Among 12 crystals that contain niobium, we look for one whose effective electron mass lies within 0.06 mₑ of 0.48 mₑ. The calculations use the unnamed code at the PBE level, one candidate at a time.

Earlier calculations give the following values of band gap for the candidates.

```
candidate,structure,band gap (eV)
Li2MgNb2O7,I4/mmm,1.55
LiNbSbHO6,R3,2.51
NaLiTaNbO6,R3,3.29
KNbO3,R3m,2.50
Sr3CaNb2O9,P-3m1,2.96
TaNb2AsO10,Amm2,2.95
TaNbO5,P2_1/m,2.28
Ba3Nb2ZnO9,P-3m1,2.92
CsNbWO6,Imma,2.74
Ta2NbPO10,Amm2,3.24
BaNbSbO6,P312,2.44
NbAu3SeS3,R3m,0.43
```

The search draws on a trend seen in earlier results for crystals that contain niobium, where a larger band gap mostly comes with a larger effective electron mass.

The search starts with TaNb2AsO10. Its effective electron mass comes out at 2.62 mₑ. The result lies above the target. We therefore move to a smaller band gap and try NbAu3SeS3 (0.43 eV), which gives 0.23 mₑ. The result lies below the target. We therefore move to a larger band gap and try Li2MgNb2O7 (1.55 eV), which gives 0.44 mₑ. As this falls within the tolerance, the search ends with this crystal after three runs.